Searching among crystals of space group P4mm for a chosen elastic constant C11

Which of 9 crystals of space group P4mm has an elastic constant C11 of 97.08 GPa, within 10.00 GPa? Calculations with PET-MAD-S 1.6 in UPET 0.3.1, one candidate at a time, can find out. As a starting point, here is the volume per atom of each candidate from earlier calculations.

| candidate | volume per atom (Å³) |
|---|---|
| AgAu3PtIr | 16.6 |
| BaPd2CS | 18.8 |
| TiTaGe2 | 16.6 |
| V3ZnCu3Pd | 12.9 |
| YNbCu2Si4 | 15.8 |
| Cu4SbAs | 15.1 |
| HfTi2NbN4 | 10.5 |
| Ba2VSbN4 | 16.8 |
| Ta3WMo4N4 | 12.3 |

A useful pattern holds for crystals of space group P4mm in earlier results: a larger volume per atom mostly comes with a lower elastic constant C11.

The search starts with YNbCu2Si4, which gives 195.97 GPa. Above the target, then. Next in line is BaPd2CS, chosen for its larger volume per atom of 18.8 Å³, and it gives 48.22 GPa. By a linear estimate from the last two results, the target lies near a volume per atom of 17.8 Å³. The closest remaining candidate is Ba2VSbN4, at 16.8 Å³, which yields 166.91 GPa. After three runs, the search ends without a match. Judging by the results so far and the rule that steered the search, the crystal being sought should have a volume per atom between 16.8 Å³ and 18.8 Å³, yet none of the untried candidates falls in that range. The nearest result came from BaPd2CS, at 48.22 GPa.